Which of 10 crystals of space group P-4m2 has a c-axis phonon-limited resistivity at 300 K of 139.1 μΩ cm, within 5.0 μΩ cm? We calculate the c-axis phonon-limited resistivity at 300 K with PBEsol in the unnamed code, one candidate at a time. Here is the Drude plasma energy for each candidate, as found in earlier calculations.

| candidate | Drude plasma energy (eV) |
|---|---|
| Zr2AlSb3 | 3.661 |
| TaNbC2 | 5.650 |
| TiTaC2 | 4.707 |
| In2Ni2SnSb | 4.839 |
| Zr2PdSb3 | 3.750 |
| TiWC2 | 4.848 |
| ZrTaC2 | 4.590 |
| In2Cu2SnSb | 6.567 |
| Zr2GaSb3 | 3.812 |
| In2Au2SnSb | 6.011 |

Earlier results for crystals of space group P-4m2 show that those with a higher Drude plasma energy mostly have a lower c-axis phonon-limited resistivity at 300 K. We can use this to guide our choice.

To begin, we take TaNbC2, which gives 21.5 μΩ cm. Too low. The next candidate should have a lower Drude plasma energy, so we take Zr2GaSb3, at 3.812 eV, and get 121.4 μΩ cm. To bring the value up toward the target, we try Zr2AlSb3, with a lower Drude plasma energy of 3.661 eV. The result is 136.5 μΩ cm. We are now close enough to the target of 139.1 μΩ cm, and this crystal is the one we wanted.